For HfTiO4 (Pmmn), find the pressure that gives a volume per atom of 10.4 Å³, within 0.1 Å³. Method PBE, program VASP. Only 0, 5, 10, 15 and 20 GPa are available as settings.

Run 1, at 10 GPa, gives 10.1 Å³. The value is too low. Since pressure lowers the volume per atom, the next setting is 0 GPa, which gives 10.7 Å³. A straight line through the last two runs reaches the target near 5.0 GPa. The nearest available setting is 5 GPa, which gives 10.4 Å³. This is within tolerance, and the search ends after three runs.